## Search among crystals that contain zirconium for a target transverse speed of sound

We set out to find which of 17 crystals that contain zirconium has a transverse speed of sound of 3.303 km/s, within 0.080 km/s, calculating the transverse speed of sound with PBE in SIESTA 5.4.2 for one candidate at a time. Earlier calculations have already given the mean nearest-neighbour distance for every candidate, and these values are collected in the following table.

```
candidate              mean nearest-neighbour distance (Å)
ZrHfN2 (P4/mmm)                                       2.29
ZrN (NiAs type)                                       2.30
ScZrRu6C2 (P4/mmm)                                    2.21
ZrPtSn (half-Heusler)                                 2.78
LuZrHf2 (Pmm2)                                        3.18
ZrVCl6 (Fm-3m)                                        2.45
Zr3GeO8 (Cmmm)                                        2.02
ZrPdSn (half-Heusler)                                 2.77
ZrAl2Cu (P4/nmm)                                      2.74
ZrCdCu2 (Heusler)                                     2.77
ZrP (rock salt)                                       2.64
LaZrHf2 (Pmm2)                                        3.14
ZrNbCl6 (Fm-3m)                                       2.44
ZrO2 (fluorite)                                       2.22
ZrSO (P2_13)                                          2.26
ZrO2 (P4_2/nmc)                                       2.09
ZrAlCu2 (Heusler)                                     2.70
```

Since earlier work on crystals that contain zirconium found that a larger mean nearest-neighbour distance usually accompanies a lower transverse speed of sound, the candidates were chosen with this in mind.

Our starting point was ZrPdSn, for which the calculation gave 2.609 km/s. That was lower than wanted, so the search continued with ZrNbCl6, which has a smaller mean nearest-neighbour distance at 2.44 Å. Its result was 3.050 km/s. A linear estimate from the latest two points places the target at a mean nearest-neighbour distance of about 2.25 Å, and ZrSO, whose mean nearest-neighbour distance of 2.26 Å is closest among those left, gave 3.252 km/s. With this result the sought crystal had been found, and no further candidates were examined.